In this section, 9 crystals that contain oxygen were searched for one with a shear modulus of 56.3 GPa to within 3.0 GPa. The runs were made one after another with MACE-MPA-0+D3(BJ) in MACE 0.3.16.

For each candidate, the formation energy was available from previous calculations, as the table shows.

<table>
<tr><th>candidate</th><th>formation energy (eV/atom)</th></tr>
<tr><td>Zr3GeO8 (C222)</td><td>−3.05</td></tr>
<tr><td>Mg3ZnSi2Ge2O12 (P1)</td><td>−2.55</td></tr>
<tr><td>ScIn3Cu4O8 (C2/m)</td><td>−1.57</td></tr>
<tr><td>LaLuAl2O6 (P4/mmm)</td><td>−3.49</td></tr>
<tr><td>LiAuO (I4/mmm)</td><td>−1.08</td></tr>
<tr><td>Ti4SN4O (Cm)</td><td>−1.55</td></tr>
<tr><td>CaTiO3 (cubic perovskite)</td><td>−3.32</td></tr>
<tr><td>MgHfIn6O12 (C2)</td><td>−2.00</td></tr>
<tr><td>MgTiO3 (cubic perovskite)</td><td>−2.70</td></tr>
</table>

In choosing among the candidates, use was made of earlier results for crystals that contain oxygen: those with a higher formation energy had mostly shown a lower shear modulus.

For MgTiO3, the first candidate, the shear modulus was 73.6 GPa.

Too high a value led to Mg3ZnSi2Ge2O12, whose formation energy of −2.55 eV/atom was higher. The calculation gave 69.9 GPa.

A linear estimate from the last two results placed the target near a formation energy of −2.00 eV/atom. The closest remaining candidate was MgHfIn6O12, with −2.00 eV/atom, which gave 16.6 GPa.

The search ended without a match. Taken together with the rule that had guided it, the results indicated that the desired crystal would have its formation energy between −2.55 eV/atom and −2.00 eV/atom, yet none of the candidates still untried fell within that range. The nearest value obtained was that of Mg3ZnSi2Ge2O12, at 69.9 GPa.